### The biaxial strain in the (001) plane that gives MgAl2O4 (spinel) a chosen band gap

At which biaxial strain in the (001) plane does the band gap of MgAl2O4 (spinel) reach 5.551 eV? A deviation of 0.010 eV is allowed. The runs use TPSS in VASP. The settings at which a calculation may be performed are restricted to -4.5, -3, -1.5 and 0 %.

At 0 %, the first run yields 5.341 eV. An end setting was tried first, and the value was too low. The remaining settings all lie on one side of it. Next comes -1.5 %, which gives 5.455 eV. The last two runs give a straight line. That line hits the target at roughly -2.8 %. So the next run is at -3 %. It yields 5.555 eV. The target is 5.551 eV, and this is within the tolerance. We stop here.

The table below lists every run. The runs appear in the order in which they were made.

```
strain (%)  band gap (eV)
0                   5.341
-1.5                5.455
-3                  5.555
```